The target is a density of 7.296 g/cm³ for HfSe2 (CdI2 type), within 0.010 g/cm³. To find the strain along [0001] under uniaxial stress that gives it, runs with rev-vdW-DF2 in VASP 6.6.1 were made. For this search, the permitted settings are -1.5, 0, +1.5 and +3 % and no others.

The first run, at 0 %, gives 7.501 g/cm³.

It is known that stretching a crystal usually lowers its density. As the current value is too high, the next setting is +1.5 %, and it gives 7.402 g/cm³.

According to a straight line through the last two runs, about +3.1 % should meet the target. The run at +3 %, the closest setting, gives 7.302 g/cm³.

Since the result falls within the tolerance of the target, the search ends.